# Screening films with (001) faces that contain tin for a given surface energy

Using MACE with MACE-MPA-0, we calculate the surface energy of one candidate at a time until one of the 14 films with (001) faces that contain tin comes within 0.05 J/m² of 0.26 J/m².

Before starting, it helps to look at what is already known. The mean nearest-neighbour distance of each candidate has been calculated before and is given below.

| candidate | crystal structure | film | mean nearest-neighbour distance (Å) |
|---|---|---|---|
| BaSn(001) | Cmcm | 9.4 Å | 3.2868 |
| Ge2SnO6(001) | C2/c | 10.6 Å | 1.8129 |
| Ni2AuSn(001) | Cmcm | 4.3 Å | 2.5993 |
| BaAg2SnS4(001) | I222 | 4.2 Å | 2.5182 |
| SnSiO4(001) | P-42_1m | 11.9 Å | 1.8360 |
| SnAs(001) | rock salt | 17.1 Å | 2.8184 |
| SrSnO3(001) | Pnma | 11.4 Å | 2.1472 |
| RhSn(001) | P2_13 | 7.6 Å | 2.6738 |
| SnSe(001) | rock salt | 12.0 Å | 2.7540 |
| MgSn2O5(001) | Cmcm | 10.2 Å | 2.0032 |
| CuAuSn2(001) | Pnnm | 6.5 Å | 2.7076 |
| Sn(001) | Cmce | 9.7 Å | 3.1187 |
| GeSnO4(001) | P2/c | 7.6 Å | 1.9079 |
| PtSn4(001) | Ccce | 9.8 Å | 2.7208 |

The search is guided by a trend seen in earlier results for films with (001) faces that contain tin, where a larger mean nearest-neighbour distance mostly goes with a lower surface energy. We begin with Ni2AuSn(001), which gives 0.95 J/m². That is too high, so we turn to a crystal with a larger mean nearest-neighbour distance: Sn(001), with 3.1187 Å. It gives 0.29 J/m². This result agrees with 0.26 J/m² within the tolerance, and the search ends with this crystal after two runs.